For WPI (P-6m2), the pressure is sought at which the density of states near the Fermi level equals 0.48 states/eV per atom within a tolerance of 0.01 states/eV per atom. The density of states near the Fermi level is calculated with LDA using Quantum ESPRESSO. All calculations used structures that had previously been relaxed with PBE+D3(BJ). Calculations are available only at 0, 2, 4 and 8 GPa.

Initially, a run is made at 0 GPa. It returns 0.53 states/eV per atom.

A value that is too high at the very edge of the range leaves only one direction open. Accordingly, 2 GPa is tried next, with a result of 0.50 states/eV per atom.

A linear estimate from the last two runs places the target at about 3.3 GPa. The run is made at 4 GPa, the nearest available setting, and gives 0.48 states/eV per atom.

The result meets the target of 0.48 states/eV per atom within the tolerance, so the search stops after three runs.